The question is at which strain along [11-20] under uniaxial stress the volume per atom of In2SeS (P-6m2) reaches 27.77 Å³, to within 0.01 Å³. Calculations with VASP at the PBE+D3(BJ) level are used to answer it. Calculations are, however, available only at -1.5, -1, -0.5 and 0 %, so the answer must be drawn from these settings alone.

The first run, at 0 %, gives 27.91 Å³. Because stretching a crystal usually gives it more volume, a value that is too high indicates which side of the range to explore. The next run, at -0.5 %, yields 27.85 Å³. Drawing a straight line through the two most recent results, one expects the target at roughly -1.17 %. At -1 %, the nearest available setting, the value is 27.78 Å³. This agrees with the target of 27.77 Å³ to within the tolerance, and the search ends after three runs.